## Screening of crystals of three elements by maximum zone-centre phonon frequency without LO shift

Among 11 crystals of three elements, a crystal with a maximum zone-centre phonon frequency without LO shift of 288.6 cm⁻¹, to within 20.0 cm⁻¹, was sought. Candidates were calculated one after another with PBEsol, using GPAW.

The table below gives the mean nearest-neighbour distance of every candidate, as known from previous calculations.

\begin{tabular}{lrr}
\hline
candidate & structure & mean nearest-neighbour distance (Å) \\
\hline
Cu2AgSn & F-43m & 2.7230 \\
Mg2SbCl & R3m & 2.6296 \\
ScIn2N3 & P-3m1 & 2.2795 \\
Rb4SnS4 & P-43m & 2.8158 \\
AlBSb2 & P-4m2 & 2.4091 \\
BeCd2Se3 & I-4m2 & 2.4519 \\
InCu2Au & P-3m1 & 2.6746 \\
NbVN2 & P3m1 & 1.8957 \\
Pb2TeS & P-4m2 & 2.8964 \\
Ag2SnCl6 & Fm-3m & 2.6190 \\
Ni2SeS & R-3m & 2.3396 \\
\hline
\end{tabular}

Earlier results for crystals of three elements showed that those with a larger mean nearest-neighbour distance mostly had a lower maximum zone-centre phonon frequency without LO shift, and this guided the choice of candidates.

The first calculation, for Cu2AgSn, yielded 164.1 cm⁻¹. To raise the result, a candidate with a smaller mean nearest-neighbour distance was selected, namely BeCd2Se3 (2.4519 Å). It gave 473.8 cm⁻¹. By a linear estimate from the two latest results, the target corresponds to a mean nearest-neighbour distance of about 2.6140 Å. The closest remaining candidate, Ag2SnCl6 at 2.6190 Å, yielded 346.8 cm⁻¹. A linear estimate based on the last two results gave a mean nearest-neighbour distance of about 2.6956 Å. The candidate InCu2Au, with 2.6746 Å, was closest and resulted in 215.9 cm⁻¹. The value lay below the target, so the search moved to a smaller mean nearest-neighbour distance. For Mg2SbCl, with 2.6296 Å, the calculation gave 279.2 cm⁻¹. This crystal matched the target of 288.6 cm⁻¹, and the search ended after five runs.